Using PBE in VASP, I search for the biaxial strain in the (001) plane that gives Mg3Zn2O5 (C2/m) a band gap of 2.41 eV, with a tolerance of 0.01 eV. Calculations can be run at -1.6, -0.8, 0, +0.8 and +1.6 %, but not at values in between or beyond these.

The first run, at 0 %, gives 2.37 eV. The value is below the target. With a single run I cannot tell which direction raises it, so I try +0.8 % next and get 2.34 eV.

The straight line through the last two results crosses the target at about -1.07 %. At the nearest setting, -0.8 %, I get 2.39 eV. From the last two runs, a linear estimate gives roughly -1.44 %. I use -1.6 %, as close as the settings allow, and get 2.42 eV. That is within the tolerance, so the search stops here.

For reference, here are all the runs from this workflow in the order in which they were carried out.

| strain (%) | band gap (eV) |
|---|---|
| 0 | 2.37 |
| 0.8 | 2.34 |
| -0.8 | 2.39 |
| -1.6 | 2.42 |